Which of 16 crystals of space group P4/mmm that contain aluminium has a longitudinal speed of sound of 4.33 km/s, within 0.10 km/s? The longitudinal speed of sound is calculated with PET-OMat-S in UPET 0.3.1, one candidate at a time. Previous calculations provide the mean nearest-neighbour distance for each candidate, shown in the table.

| candidate | mean nearest-neighbour distance (Å) |
|---|---|
| MnAlRu6 | 2.6382 |
| Ti2AlAg | 2.8119 |
| Al2PtIr | 2.6384 |
| Al3Co2Ag | 2.5261 |
| Al3Cu | 2.6633 |
| HfZn2Al | 2.8494 |
| TiAl5Rh | 2.5923 |
| Al4CuIr5 | 2.5743 |
| Ta2Al5Rh | 2.7202 |
| NbAl2Co | 2.7389 |
| MnAlInNi | 2.6169 |
| MnAl2 | 2.5066 |
| HfAl | 2.9756 |
| MnAl2W | 2.7367 |
| V2AlFe3 | 2.4534 |
| ZrAlC2 | 2.2321 |

The mean nearest-neighbour distance serves as a guide here, since earlier results for crystals of space group P4/mmm that contain aluminium show that a larger mean nearest-neighbour distance mostly comes with a lower longitudinal speed of sound.

We start with MnAlInNi and obtain 5.01 km/s.

The result is above the target. We move to a larger mean nearest-neighbour distance and take MnAl2W (2.7367 Å), which gives 5.28 km/s.

With MnAl2W the result moved the wrong way, which shows that the mean nearest-neighbour distance does not account for everything. Since that is too high, HfZn2Al, with a larger mean nearest-neighbour distance of 2.8494 Å, is next. Result: 4.62 km/s.

A straight line through the last two results puts the target at a mean nearest-neighbour distance of about 2.8989 Å. Nearest among the rest is HfAl (2.9756 Å), which gives 4.38 km/s.

This is the crystal that was looked for. Total: four runs.